Step by step: setting the mean nearest-neighbour distance of ZnTe (wurtzite) with the biaxial strain in the (11-20) plane

At which biaxial strain in the (11-20) plane does the mean nearest-neighbour distance of ZnTe (wurtzite) reach 2.7047 Å? We allow a tolerance of 0.0008 Å and find the answer with MACE-MPA-0 calculations in MACE. It helps to know from the start that runs are possible only at 0, +1, +2 and +3 % and at no setting in between.

Our first calculation is at 0 %, and the result is 2.6885 Å. Let us use what we know from physics. The current value is too low, and stretching a crystal usually moves its atoms apart. That points us toward +2 %, and the calculation gives 2.6990 Å.

If we draw a straight line through the last two results, it meets the target at roughly +3.1 %. We take the closest available setting, +3 %, and get 2.7046 Å. This is within the tolerance, so we stop. In total the search needed three runs.